This section follows a search for the biaxial strain in the (100) plane at which the density of Ni2PdPtSi4 (Pm) equals 7.869 g/cm³ within 0.010 g/cm³, using PET-OMat-S in UPET 0.3.1. It is worth keeping in mind that the runs are limited to a fixed set of settings, namely -1.2, 0, +1.2 and +2.4 %.

Our first run is at 0 %. It gives 8.057 g/cm³. Our current result is too high. We know from physics that stretching a crystal usually lowers its density. This points to +1.2 % as the next setting, and the calculation gives 7.966 g/cm³. A linear estimate based on the last two runs places the target at roughly +2.5 %. At +2.4 %, the closest setting we can use, the result is 7.875 g/cm³. With this value inside the tolerance, the search is complete after three runs.